Finding a crystal with a chosen volume per atom among crystals of space group P4/mmm that contain tungsten

The task is to find a crystal with a volume per atom of 18.8 Å³ among 15 crystals of space group P4/mmm that contain tungsten. A result within 0.3 Å³ counts. We run MACE-MPA-0 in MACE 0.3.16, one candidate at a time.

To guide the choice, we use the mean atomic mass. It is known for all candidates, as listed below.

\begin{tabular}{lr}
\hline
candidate & mean atomic mass (u) \\
\hline
TaWC2 & 97.20 \\
W2SeO9 & 49.22 \\
Al5NiW2 & 70.16 \\
TaWGe2 & 127.51 \\
TaAl5CuW & 70.41 \\
Co2RhW & 101.15 \\
TaWSi2 & 105.24 \\
Hf5WN6 & 96.69 \\
VWGe4 & 87.55 \\
NbWMo2 & 117.16 \\
WGeO4 & 53.41 \\
ReWO6 & 58.26 \\
TiRu2W & 108.46 \\
HfW & 181.17 \\
TaNbW2 & 160.38 \\
\hline
\end{tabular}

In earlier results for crystals of space group P4/mmm that contain tungsten, mean atomic mass and volume per atom mostly rise together. So we pick candidates by their mean atomic mass.

The first candidate is TaAl5CuW. Its volume per atom comes out at 14.8 Å³. To bring the value up, the next candidate has a higher mean atomic mass: TaWGe2 (127.51 u). The result is 17.1 Å³. A linear estimate gives a mean atomic mass of about 169.71 u. We choose TaNbW2, whose mean atomic mass of 160.38 u is the closest remaining. The calculation gives 17.1 Å³. Since the value is too low, a crystal with a higher mean atomic mass is chosen next. This is HfW, with 181.17 u, and it gives 18.8 Å³. That is our crystal. In total we made four runs.